The strain normal to the plane of MgZnAl3GaO8 (R3m) should come to -0.4 %, within 0.1 %. The question is which biaxial strain in the (0001) plane achieves this. Runs with PET-OMat-S in UPET are used to find out. The search is limited to -1.6, -0.8, +0.8 and +1.6 %. Runs cannot be made at any other setting.

The first run is at +1.6 %. It gives -0.8 %. The value so far is too low. It is known that a crystal that is stretched in a plane usually gets thinner across it. The next setting is therefore -0.8 %. It gives 0.4 %. The last two runs define a straight line. It meets the target near +0.80 %. The run is made at +0.8 %, the nearest setting, and gives -0.4 %. The result meets the target of -0.4 % within the tolerance. The search stops after three runs.